Using VASP 6.6.1 with mBJ, I determine which of 12 crystals that contain magnesium has an effective hole mass of 0.7 mₑ, to within 0.1 mₑ, by calculating one candidate after another. The geometries had been relaxed with PBE before I ran these calculations. For each candidate the minimum direct gap is available from earlier calculations and is listed here.

```
candidate,structure,minimum direct gap (eV)
Mg2Zn3O5,R3m,3.10
MgSn2PbO6,R3,3.27
Mg2ZnAsP,P3m1,1.74
Mg4Zn3O7,R3m,4.01
Mg3Zn4CdTe8,Pm,2.31
LiMg6AlO8,P4/mmm,5.82
Mg2TiGeO6,R3,4.44
MgSiN2,Pna2_1,5.70
MgZn2Cd2S5,R3m,3.02
Mg2HgAsP,P3m1,0.44
Mg2Zn4Se5S,P3m1,2.90
RbMg2BO3F2,R32,8.63
```

In earlier results for crystals that contain magnesium, the ones with a larger minimum direct gap have mostly shown a larger effective hole mass. This guides which candidate I try next. I start with LiMg6AlO8. Its effective hole mass comes out as 1.7 mₑ. The last value is too high. I continue with Mg4Zn3O7, whose minimum direct gap of 4.01 eV is smaller, and get 1.6 mₑ. The value is above the target. I move to Mg3Zn4CdTe8, whose minimum direct gap is smaller (2.31 eV), and obtain 0.5 mₑ. Drawing a straight line through the last two results gives a minimum direct gap of about 2.62 eV for the target. Of those left, Mg2Zn4Se5S is closest, at 2.90 eV. The result is 0.6 mₑ. This crystal is the one I was looking for, so the search ends here.